Here we want to know what biaxial strain in the (100) plane brings the mean nearest-neighbour distance of SiO2 (rutile) to 1.7557 Å, within a tolerance of 0.0020 Å. Each step is a calculation with PBEsol using Quantum ESPRESSO 7.5. You cannot pick any value you like here. Runs are possible at -2, -1, 0, +1 and +2 %, and at no other settings.

Our first try is at 0 %, and it gives 1.7663 Å. So far the value is too high. Since stretching a crystal usually moves its atoms apart, the next setting should lie on the side this points to, so we try -1 %. It gives 1.7563 Å. Since this lies within the tolerance, no further runs are needed.